# Matching the band gap of SnO2 (Pbcn) to a target value through the share of Sn replaced by Si

At which share of Sn replaced by Si does the band gap of SnO2 (Pbcn) come to 3.8 eV, within 0.2 eV? This is determined with PBEsol in the unnamed plane-wave code. Calculations are available for 0, 25, 50, 75 and 100 % only.

A first run at 100 % gives 5.6 eV.

The first run was made at the extreme setting and gave a value that is too high, so only settings on one side remain. The next run, at 75 %, gives 3.7 eV. This is within the tolerance, and the search is ended.